### Selecting a crystal from the crystals of space group R32 that contain oxygen by its static permittivity

Among 9 crystals of space group R32 that contain oxygen, we searched for one with a static permittivity of 13.8, within 0.3, calculating one candidate at a time with VASP at the PBE level. The following table collects the minimum direct gaps of the candidates, which are known from earlier calculations.

```
candidate   minimum direct gap (eV)
KBe2BO3F2                      6.04
NaNO3                          3.35
ZnSiO3                         3.36
AlGaO3                         3.86
RbBe2BO3F2                     5.95
AlInO3                         2.63
MgSiO3                         5.08
CsBe2BO3F2                     5.95
TiO2                           3.74
```

For crystals of space group R32 that contain oxygen, earlier results indicate that the static permittivity is mostly lower where the minimum direct gap is larger. We use this to guide the choice.

1. We began with NaNO3, whose static permittivity comes out as 6.4.
2. With the result below the target, we turned to AlInO3, whose minimum direct gap of 2.63 eV is smaller, and found 13.9.

Since this lies within the tolerance, this crystal is the one that was looked for, and two runs were needed in all.